Which of 10 crystals that contain yttrium has a volume per atom of 20.3 Å³, to within 0.3 Å³? We calculate the volume per atom for one candidate at a time, using PET-OMat-S in UPET 0.3.1. The table below gives the mean atomic mass of each candidate, which is known in advance.

```
candidate    structure  mean atomic mass (u)
YFe2ReSi2         Cmmm                  73.8
YCoAgB2          I-4m2                  55.5
YSc2N3          P2_1/m                  36.8
YAl3Ga2N6           Cm                  32.8
Cs2NaYBr6        Fm-3m                  85.7
YAgSi            P-62m                  75.0
YNiIr             Pma2                 113.3
Y2AlGaCo8         Cmmm                  62.2
YAl3Ga3InN8         Pm                  37.9
YAl2P           P6_222                  43.5
```

Earlier results for crystals that contain yttrium show that those with a higher mean atomic mass mostly have a larger volume per atom, and we use this to guide the choice among the candidates. Beginning with YFe2ReSi2, we find 14.9 Å³. This is too low, so we turn to a crystal with a higher mean atomic mass: Cs2NaYBr6, whose mean atomic mass is 85.7 u. It gives 38.0 Å³. From a linear estimate through the last two results, the target should lie at a mean atomic mass near 76.6 u. Of the candidates still open, YAgSi at 75.0 u is nearest. It gives 20.1 Å³. With this result the search ends, since the crystal matches the target of 20.3 Å³.